The target is a mean nearest-neighbour distance of 2.48 Å for PtSeS (single layer), with a tolerance of 0.01 Å. The setting varied is the share of Se replaced by Te. Each run uses PET-OMAD-S in UPET. Calculations are available only at 0, 33.3, 66.7 and 100 %.

The starting point is 0 %. There the value is 2.42 Å.
The first run used an extreme setting. Its value was too low. Only settings on one side remain. The next run uses 66.7 %. It gives 2.48 Å.
The tolerance is met. The search took two runs in total.